Which biaxial strain in the (001) plane brings the volume per atom of ZrTi2MoC4 (C2/m) to 10.631 Å³, give or take 0.010 Å³? The calculations below, done with r2SCAN in VASP 6.6.1, settle it. As for the grid, it covers -1.5, -1, -0.5 and 0 % and nothing in between, since no other settings could be run.

A first run at 0 % yields 10.873 Å³.

Here the physics helps: stretching a crystal usually gives it more volume. With the current value too high, the search moves to -0.5 %, giving 10.793 Å³.

Based on a straight line through the previous two runs, about -1.51 % should do it. Running at -1.5 %, the nearest option, gives 10.635 Å³.

That is within tolerance of the target, so the search stops here.